Which of the 10 crystals of space group I-42m reaches a density of 4.59 g/cm³, within 0.10 g/cm³? To answer this, PET-MAD-S 1.6 calculations in UPET are run for one candidate at a time.

The table below lists the mean atomic mass, already known, for each candidate.

```
candidate   mean atomic mass (u)
Ca2InAgSe4                    77
Zn2AlAgSe4                    73
MgZn3S4                       44
MgZn3Te4                      91
Zn2GaAgSe4                    78
ZrHf2SnSe8                   100
Hg4TeS3                      128
Zn2InAgSe4                    84
BeAg2SnS4                     59
Al2GaAsN4                     32
```

Among crystals of space group I-42m, a higher mean atomic mass has mostly gone with a higher density in earlier results. The choice of candidates follows this trend.

For Hg4TeS3, the first candidate, the density comes out as 7.54 g/cm³.

Too high. Next comes BeAg2SnS4, whose mean atomic mass is lower, at 59 u, and its result is 4.63 g/cm³.

This crystal is the one the search was looking for, found after two runs.